## Choosing the share of Na replaced by Li that gives Na (bcc) a wanted mean nearest-neighbour distance

Here the task is to find which share of Na replaced by Li gives Na (bcc) a mean nearest-neighbour distance of 3.65 Å, within 0.03 Å, and HSE06 calculations in VASP do the work. We're limited here, because the only settings available for a run are 0, 37.5, 87.5 and 100 %.

We start at 37.5 %, which gives 3.44 Å. Too low, but one run alone doesn't show the direction, so we try 100 % next and get 2.99 Å.

From the last two runs, a straight line suggests about 8 %. So 0 % is next, being the nearest we have, and it comes out at 3.66 Å. So 0 % is the setting we were after, with 3.66 Å against a target of 3.65 Å. That took three runs.

To keep track of everything, the table below collects every run described above, in the order it was made.

```
share replaced (%)  mean nearest-neighbour distance (Å)
37.5                                               3.44
100                                                2.99
0                                                  3.66
```